### Crystals that contain silver screened by transverse speed of sound

Our candidates are 13 crystals that contain silver. The goal is a transverse speed of sound of 1.66 km/s, within 0.04 km/s. Each calculation uses PET-MAD-S 1.6+D3(BJ) in UPET 0.3.1 and covers one crystal.

Each candidate comes with a known mean atomic mass, listed here:

<table>
<tr><th>candidate</th><th>structure</th><th>mean atomic mass (u)</th></tr>
<tr><td>AgC2N3</td><td>Cmcm</td><td>29</td></tr>
<tr><td>GaInAg2S4</td><td>I-4</td><td>66</td></tr>
<tr><td>TaAgO3</td><td>Fd-3m</td><td>67</td></tr>
<tr><td>NbAg3S4</td><td>P-43m</td><td>68</td></tr>
<tr><td>AlGaAg2S4</td><td>I-4</td><td>55</td></tr>
<tr><td>VAgO3</td><td>Fd-3m</td><td>41</td></tr>
<tr><td>K4Ag2BiAs</td><td>Amm2</td><td>82</td></tr>
<tr><td>GaAgSe2</td><td>I-42d</td><td>84</td></tr>
<tr><td>In2Ag2Te3Se</td><td>C2</td><td>113</td></tr>
<tr><td>Li2AgPSe4</td><td>I-42m</td><td>59</td></tr>
<tr><td>Ga2CuAgSe4</td><td>I-4</td><td>78</td></tr>
<tr><td>AlCdAgHgTe4</td><td>I-4</td><td>120</td></tr>
<tr><td>ScAg2SbS4</td><td>P2/m</td><td>64</td></tr>
</table>

We can lean on earlier results for crystals that contain silver. In those, crystals with a higher mean atomic mass mostly had a lower transverse speed of sound. The choice follows this trend.

First up is NbAg3S4, with a transverse speed of sound of 1.80 km/s. Too high. The next candidate should have a higher mean atomic mass. We choose Ga2CuAgSe4, whose mean atomic mass is 78 u, and get 1.92 km/s. For Ga2CuAgSe4, the value went the wrong way. The rule of thumb did not hold here. The mean atomic mass is only part of the story, so we continue. We are above the target. So we look for a higher mean atomic mass. GaAgSe2, at 84 u, gives 1.68 km/s. The calculation for GaAgSe2 gives 1.68 km/s, which meets the target. The search took three runs.